## Search of crystals of space group C2/m for a set value of minimum direct gap

The aim is to find which of 13 crystals of space group C2/m has a minimum direct gap of 3.4 eV, to within 0.2 eV. The minimum direct gap is calculated with WC in FLEUR, one candidate at a time. The structures used had previously been relaxed with PBEsol.

Known values of mean atomic mass for the candidates are as follows.

```
candidate   mean atomic mass (u)
Si3Ge2SnN8                  32.9
KCu3S2                      49.0
Al2O3                       20.4
RbCu3S2                     56.7
Sr2BiSbO6                   60.2
AlGaO3                      28.9
RbK5Cl6                     41.1
NaCu3S2                     46.3
HfSi3O8                     32.6
Sc3AlIn2N6                  39.6
Sc6GaInN8                   35.4
Na6LiAgS4                   31.7
YAl2InN4                    39.2
```

For crystals of space group C2/m, previous results indicate that the mean atomic mass and the minimum direct gap tend to move in opposite directions, a higher mean atomic mass mostly accompanying a smaller minimum direct gap. The next candidate is chosen with this in mind. The first calculation, for Al2O3, yields 4.8 eV. The result is above the target, which points to a crystal with a higher mean atomic mass. Na6LiAgS4, whose mean atomic mass is 31.7 u, gives 2.6 eV. The last two results, taken on a straight line, point to a mean atomic mass of about 27.6 u. Of those still untried, AlGaO3 (28.9 u) lies closest, and it gives 3.5 eV. Being within the tolerance, this crystal satisfies the search, and no further candidates are examined.